The aim is to find the biaxial strain in the (001) plane at which NbP (I4_1md) has a volume per atom of 15.680 Å³, to within 0.020 Å³. The runs use PBEsol in VASP 6.6.1. The settings available for the runs are -1, -0.5, 0, +0.5 and +1 %, and no others.

First setting: 0 %. Result: 15.537 Å³. The value so far is too low. Since stretching a crystal usually gives it more volume, we move to +0.5 %, which gives 15.607 Å³. Following a straight line through the two latest results, the target should lie near +1.02 %. The run at +1 %, the nearest setting, gives 15.692 Å³. The result matches the target within the tolerance, so we stop here.